The effective electron mass of 14 crystals that contain oxygen is calculated one by one with PBE in SIESTA until one comes to 1.0 mₑ within 0.1 mₑ. Before these calculations, all structures had been relaxed with PBEsol. Earlier calculations provide the band gap for all candidates, as shown here.

| candidate | band gap (eV) |
|---|---|
| Ca2ZrHfO6 (P4/mmm) | 3.4 |
| Mg2HfTiO6 (Fm-3m) | 1.2 |
| TaNbO5 (P2_1/m) | 2.0 |
| Sr3ScNbO7 (I4mm) | 0.4 |
| MnGeO3 (R-3) | 1.2 |
| SrHfAl2O6 (P4/mmm) | 2.2 |
| CaHf4Zn2SnO12 (Immm) | 3.6 |
| ScAl3O6 (R3) | 5.2 |
| SiCO4 (C222_1) | 6.5 |
| HfCdB2O6 (R-3) | 4.1 |
| Hf2GeSnO8 (Cmmm) | 1.8 |
| Hf2GeN2O3 (Cmc2_1) | 2.0 |
| HfGe5N4O6 (Cm) | 1.4 |
| MnGa2O4 (spinel) | 0.6 |

In earlier results for crystals that contain oxygen, those whose band gap is larger mostly have a larger effective electron mass. The selection follows this rule, restricted to crystals that contain oxygen.

1. First candidate: Hf2GeSnO8, giving 0.3 mₑ.
2. This is too low, so a crystal with a larger band gap is next: HfCdB2O6, with 4.1 eV. It gives 0.6 mₑ.
3. The result falls short of the target. Next is ScAl3O6, whose band gap is larger at 5.2 eV, and it gives 2.5 mₑ.

The search did not find the wanted crystal. Its band gap should fall between 4.1 eV and 5.2 eV, going by the rule followed and the results from three runs. No candidate left untried lies in that interval. The closest result was for HfCdB2O6, with 0.6 mₑ.